The question here is which pressure gives Cr2GaCo (Heusler) a mean nearest-neighbour distance of 2.5246 Å, within 0.0010 Å. We calculate the mean nearest-neighbour distance with SevenNet-l3i5, using SevenNet 0.13.0. For this question, the available settings are 0, 1.5, 3, 4.5 and 6 GPa, and we cannot compute any values in between.

The search starts at 4.5 GPa, where the result is 2.5038 Å. So far the result is too low. We know that pressure usually brings the atoms closer together. This points to 3 GPa, which yields 2.5102 Å. A straight line through the last two runs reaches the target at about -0.4 GPa. The nearest available setting is 0 GPa, which gives 2.5244 Å. The result falls within the tolerance, so no further run is needed.